Si2GeSn (Pmma): finding the strain along [100] under uniaxial stress that gives the wanted mean nearest-neighbour distance

The question here is which strain along [100] under uniaxial stress brings the mean nearest-neighbour distance of Si2GeSn (Pmma) to 2.4835 Å, within 0.0008 Å. I ran PBE in CP2K 2026.2 to find it. The available runs cover -0.8, 0, +0.8 and +1.6 % and nothing in between.

Starting at 0 %, I obtain 2.4855 Å. With the value too high, I used what is known from physics: stretching a crystal usually moves its atoms apart. That pointed me to −0.8 %, and the run gave 2.4817 Å. This search has no successful setting. Between the neighbouring settings −0.8 % and 0 % the result passes the target of 2.4835 Å, but neither run lands within the tolerance. I record −0.8 %, at 2.4817 Å, as the closest. A straight line between the two results crosses the target at about −0.42 %.